On the biaxial strain in the (001) plane needed for a given density in ZrRu (CsCl type)

Which biaxial strain in the (001) plane gives ZrRu (CsCl type) a density of 8.884 g/cm³, within 0.030 g/cm³, is determined here by calculations with r2SCAN in the unnamed code. Runs could be performed at -2.4, -1.2, 0, +1.2 and +2.4 % and at no other settings.

To begin with, a run at 0 % gives 9.217 g/cm³.

The value so far was too high. Since stretching a crystal usually lowers its density, the next run moved to +2.4 %, which gave 8.904 g/cm³.

Since this is within the tolerance of the target value, the search was complete after two runs.